## Tuning the density of ZnNi2Ge (Heusler) through the pressure

To find where the density of ZnNi2Ge (Heusler) equals 9.311 g/cm³ within 0.010 g/cm³, we vary the pressure and calculate each setting with PBEsol in VASP. We compute this quantity only at 0, 1.5, 3 and 6 GPa.

A first calculation at 1.5 GPa gives 9.102 g/cm³. With the current value too low, we turn to 3 GPa, because pressure raises the density. This run yields 9.175 g/cm³. A linear estimate from the last two runs puts the target near 5.8 GPa, so we run at 6 GPa, the closest available setting, and obtain 9.314 g/cm³. With this value inside the tolerance around the target of 9.311 g/cm³, the search concludes.